## Searching crystals that contain selenium for a given longitudinal speed of sound

The aim is to find, among 11 crystals that contain selenium, one with a longitudinal speed of sound of 3.2 km/s, within 0.1 km/s. Candidates are calculated one by one with PET-OMAD-S in UPET 0.3.1. Earlier calculations give the volume per atom of each candidate:

| candidate | volume per atom (Å³) |
|---|---|
| Sn2SeS3 (R-3m) | 23.7 |
| Cd5Te4Se (I4/mmm) | 26.1 |
| Al2Ga2Se3S3 (Cm) | 20.3 |
| Ge4TeSe3 (R3m) | 23.5 |
| SrMgSe2 (P4/mmm) | 25.7 |
| GaInSeS (P2_1) | 22.6 |
| TlBiTeSe (C2/m) | 30.9 |
| ZnSe (rock salt) | 18.3 |
| AlInCdSe4 (I-4) | 26.5 |
| GeSnSe4 (I-4) | 28.1 |
| Al2Ag2Se3S (C2) | 23.1 |

The choice is guided by earlier results for crystals that contain selenium: where the volume per atom is larger, the longitudinal speed of sound is mostly lower. Cd5Te4Se comes first. Its longitudinal speed of sound is 3.4 km/s. Too high. Next comes AlInCdSe4, with a larger volume per atom of 26.5 Å³. Result: 3.3 km/s. This is the crystal that was looked for, so the search ends.